Target: a density of 3.234 g/cm³ for Al2GaInP4 (P3m1), within 0.010 g/cm³. To get there, the biaxial strain in the (0001) plane is changed and each run is calculated in UPET with PET-OMat-S. Runs can be done only at -1.5, 0, +1.5 and +3 %.

The first setting tried is +1.5 %, which gives 3.312 g/cm³. Stretching a crystal usually lowers its density. With the value too high, that points to +3 % as the next setting. Result: 3.238 g/cm³. Close enough to 3.234 g/cm³. Stopped after two runs.